Using HSE06 in the unnamed code, we calculate the formation energy of 10 crystals that contain gallium one at a time until one reaches −1.99 eV/atom, within 0.08 eV/atom.

For reference, the table lists the mean nearest-neighbour distance of each candidate, taken from earlier calculations.

| candidate | structure | mean nearest-neighbour distance (Å) |
|---|---|---|
| Ga6As5N | P31m | 2.244 |
| TaNbGa2O8 | P2 | 1.920 |
| Ga2O3 | C2/m | 1.863 |
| Ba2AlGa3O8 | P3 | 1.948 |
| Al2GaAg3S6 | P31m | 2.417 |
| Mg2GaAgSe4 | I-42m | 2.490 |
| ScGa4In3O12 | C2/m | 1.982 |
| GaNi5P | P4/mmm | 2.295 |
| Ga2CuAgTe2SeS | P1 | 2.445 |
| AlGa4As4N | R3m | 2.297 |

Among crystals that contain gallium, a larger mean nearest-neighbour distance has mostly gone together with a higher formation energy in earlier results. This trend, which we apply only within crystals that contain gallium, guides our choice.

Mg2GaAgSe4 is calculated first, and its formation energy is −1.00 eV/atom. That is too high, so the next candidate should have a smaller mean nearest-neighbour distance: Ga6As5N, with 2.244 Å, which gives −0.38 eV/atom. This goes against the rule of thumb, since Ga6As5N lands further from the target. Other things than the mean nearest-neighbour distance matter too, and the search carries on. Since the result is above the target, we turn to a crystal with a smaller mean nearest-neighbour distance, namely TaNbGa2O8 (1.920 Å). It gives −2.47 eV/atom. On a straight line through the last two points, the target corresponds to a mean nearest-neighbour distance of about 1.994 Å. We therefore take ScGa4In3O12, whose mean nearest-neighbour distance of 1.982 Å is the closest left, and obtain −2.05 eV/atom. This is the crystal we were looking for, so the search ends here after four runs.